Tuning the density of states near the Fermi level of NiPd (P-3m1) through the biaxial strain in the (0001) plane

Using GPAW with revPBE, we search for the biaxial strain in the (0001) plane at which the density of states near the Fermi level of NiPd (P-3m1) comes to 1.83 states/eV per atom within 0.01 states/eV per atom. The structures used here come from a prior relaxation with PBEsol. The calculations are limited to a fixed set of settings, namely -3, -2, -1 and 0 %.

The first run, at 0 %, gives 1.90 states/eV per atom.

With the first run already at an end of the range and its value too high, there was just one direction left to go. Moving that way to −2 % gave 1.84 states/eV per atom. This meets the tolerance, and the search ends here, having taken two runs in total.